The question is which of 13 films with (001) faces has an electron affinity equal to 3.47 eV to within 0.10 eV. Candidates are calculated one after another with PBEsol, using Quantum ESPRESSO 7.5. Earlier calculations give the following values of band gap for the candidates.

```
candidate     crystal structure                     film  band gap (eV)
Sn(001)                 diamond          4.9 Å, H-capped          1.673
OsSe2(001)                    –   9 Å, Se at the surface          0.243
GaAlN2(001)                   –   8 Å, Al at the surface          2.230
LiNbO3(001)                C2/c                    4.9 Å          2.932
TiO2(001)                     –   14 Å, O at the surface          2.656
SrZnO2(001)                Pnma                    5.6 Å          2.295
Si(001)                 diamond          5.4 Å, H-capped          1.913
CaMgO4(001)              P2_1/c                    7.8 Å          3.007
TaNO(001)                  C2/m                   12.8 Å          1.650
Li3CuHN(001)                  –  10 Å, Cu at the surface          0.588
YTaO4(001)                 P2_1                   15.9 Å          2.571
Ba2ZnO3(001)               C2/c                   12.4 Å          2.414
KSbO2(001)                 C2/c                   11.5 Å          1.825
```

Selection rule, valid for films with (001) faces: a larger band gap mostly indicates a smaller electron affinity, according to earlier results.

Starting with Sn(001), the calculation yields an electron affinity of 3.74 eV. The value is too high. Si(001), with its larger band gap of 1.913 eV, is calculated next and yields 3.45 eV. The result agrees with the target of 3.47 eV within the tolerance. This crystal is therefore the one sought, found after two runs.